# Screening of crystals that contain cadmium for a chosen band gap

Which of 10 crystals that contain cadmium reaches a band gap of 1.03 eV? A deviation of up to 0.10 eV is accepted. The candidates are calculated one after the other, using HSE06@PBE in GPAW. Each crystal structure was first relaxed with PBEsol. The present values were calculated afterwards. The table lists the known mean atomic mass of each candidate.

| candidate | structure | mean atomic mass (u) |
|---|---|---|
| Cd4Te2SeS | Cm | 101.98 |
| Mg4Zn2CdHgS8 | Cm | 49.84 |
| Zn6Cd2TeSeS6 | Pm | 63.50 |
| Na2CdSnS4 | I-42m | 50.67 |
| Na2CdCl4 | Pbam | 42.88 |
| Mg3CdTe4 | Amm2 | 86.97 |
| Sr5CdO6 | Pmmm | 53.88 |
| CaZn2CdO4 | Pm | 43.41 |
| Cd3Te3O10 | P2_1 | 55.00 |
| Zn3CdSe2S2 | Cmm2 | 66.33 |

Among crystals that contain cadmium, a higher mean atomic mass mostly goes with a smaller band gap. Earlier results show this. The search uses it as a guide.

1. First, Na2CdSnS4 is tried. Its band gap is 2.92 eV.
2. The last result is too high. A crystal with a higher mean atomic mass is next. This is Mg3CdTe4, with a mean atomic mass of 86.97 u. It gives 2.56 eV.
3. The value lies above the target. So the next candidate should have a higher mean atomic mass. Cd4Te2SeS is chosen, at 101.98 u. Its result is 0.83 eV.

After three runs, the search is closed without a result. By the guiding rule and the values obtained, the wanted crystal should have a mean atomic mass between 86.97 u and 101.98 u. No remaining candidate has a mean atomic mass in that range. The nearest value came from Cd4Te2SeS, at 0.83 eV.